I looked for the thickness of a film with (11-20) faces at which the mean nearest-neighbour distance of MgHgTeSe (R3m) comes to 2.6689 Å, within 0.0001 Å, using PBE in the unnamed code. We can only run the calculations at 6.7, 9, 11.2 and 13.5 Å.

I started at 9 Å, which gives 2.6558 Å. Since the result is too low and a single run shows no direction, I ran 6.7 Å next. It gives 2.6540 Å.

Since that step went the wrong way, the next setting is 11.2 Å, on the other side, giving 2.6686 Å. Since the last step helped but not enough, the next setting is 13.5 Å, which gives 2.6689 Å. That is close enough to 2.6689 Å, so no further runs are needed.